Among 8 crystals of space group R-3m, one with an elastic constant C33 of 316.3 GPa, within 10.0 GPa, is sought. Candidates are calculated one at a time with PET-OMAD-S in UPET 0.3.1. From earlier calculations, the mean nearest-neighbour distance of every candidate is already known.

<table>
<tr><th>candidate</th><th>mean nearest-neighbour distance (Å)</th></tr>
<tr><td>Mg4ZnSb</td><td>2.749</td></tr>
<tr><td>AlAuTe2</td><td>2.852</td></tr>
<tr><td>NaScS2</td><td>2.641</td></tr>
<tr><td>Ta2CS</td><td>2.286</td></tr>
<tr><td>In2TeS</td><td>2.892</td></tr>
<tr><td>MgHfSb2</td><td>2.907</td></tr>
<tr><td>AlW2C</td><td>2.299</td></tr>
<tr><td>InCuO2</td><td>1.912</td></tr>
</table>

The choice rests on earlier results for crystals of space group R-3m, in which a larger mean nearest-neighbour distance mostly comes with a lower elastic constant C33.

1. Calculated first, Mg4ZnSb gives an elastic constant C33 of 79.2 GPa.
2. Since the value is too low, Ta2CS follows, with its smaller mean nearest-neighbour distance of 2.286 Å. The result is 282.6 GPa.
3. That is too low, so a crystal with a smaller mean nearest-neighbour distance comes next: InCuO2, with 1.912 Å. It gives 332.3 GPa.

No untried candidate has a mean nearest-neighbour distance between 1.912 Å and 2.286 Å, which is where the results so far and the search rule put the wanted crystal. The search therefore stops. Its closest result was 332.3 GPa, for InCuO2.